### Screening crystals of three elements by effective hole mass

The task is to find, among 11 crystals of three elements, a crystal with an effective hole mass of 0.265 mₑ, to within 0.050 mₑ. Each candidate is calculated separately with rSCAN in GPAW. The geometries used here come from earlier relaxations with r2SCAN.

Earlier calculations give the minimum direct gap for every candidate. These values are collected in the following table.

| candidate | structure | minimum direct gap (eV) |
|---|---|---|
| Ag3AsO3 | R3c | 2.4 |
| Ga2CdSe4 | I-4 | 1.9 |
| KSnP | P6_3mc | 1.2 |
| LuNbO4 | P-4m2 | 2.4 |
| Al5As3P2 | Imm2 | 1.7 |
| Al6As5P | Pm | 1.8 |
| KSnSb | P6_3mc | 0.5 |
| TaSbO5 | Pmc2_1 | 2.8 |
| KSnAs | P6_3mc | 0.7 |
| YGa5N6 | P-3m1 | 1.3 |
| YAl5N6 | P-3m1 | 1.6 |

Earlier results for crystals of three elements suggest a rule. Those with a larger minimum direct gap mostly show a larger effective hole mass, and this steers the choice.

For TaSbO5, the first candidate, the calculation gives 1.888 mₑ. This is too high, so the next candidate has a smaller minimum direct gap: KSnAs, with 0.7 eV. It gives 0.354 mₑ. Drawing a straight line through the last two results gives a minimum direct gap of about 0.6 eV for the target. Next, then, is KSnSb (0.5 eV), with 0.285 mₑ. This crystal meets the target of 0.265 mₑ, and the search stops here.